The pressure at which the maximum zone-centre phonon frequency without LO shift of NaNO3 (R-3c) reaches 1465.37 cm⁻¹, within 3.00 cm⁻¹, is sought. It is determined by calculations with PBEsol in VASP 6.6.1. The available settings are restricted to 0, 2.5, 5 and 7.5 GPa.

Starting at 0 GPa, the calculation yields 1411.93 cm⁻¹. The first run was made at an extreme of the available settings, and the value obtained was too low. Only the settings on one side therefore remain, and 2.5 GPa is taken next. It gives 1432.46 cm⁻¹.

A linear estimate from the last two results places the target near 6.5 GPa. The closest setting available is 7.5 GPa, which yields 1465.18 cm⁻¹. The tolerance is met, and no further runs are needed. In all, three runs were made.

All runs are summarised in the following table, in chronological order.

| pressure (GPa) | max. phonon at Γ, no LO shift (cm⁻¹) |
|---|---|
| 0 | 1411.93 |
| 2.5 | 1432.46 |
| 7.5 | 1465.18 |